The problem is to find the biaxial strain in the (110) plane at which the mean nearest-neighbour distance of GaN (rock salt) reaches 2.071 Å, within 0.002 Å. Calculations with LDA in CP2K 2026.2 are used to answer it. Only the settings -1.5, -0.75, 0, +0.75 and +1.5 % may be used for runs. Intermediate values are not accessible.

A first calculation at 0 % gives a value of 2.102 Å. Because stretching a crystal usually moves its atoms apart, a result that is too high tells us on which side of the current setting to look. The next run uses −1.5 % and yields 2.070 Å. This agrees with the target within the tolerance, and the search concludes.